The task is to determine the biaxial strain in the (001) plane that brings the band gap of HfTiO4 (I-4m2) to 2.12 eV ± 0.01 eV, by calculations with PBE in SIESTA. No setting other than -0.75, 0, +0.75 and +1.5 % is available for a run.

Run one is made at 0 % and gives 2.18 eV. Since the value is too high and one run cannot indicate the direction, +0.75 % is tried next and gives 2.12 eV. The search ends here, after two runs. The result is within the tolerance.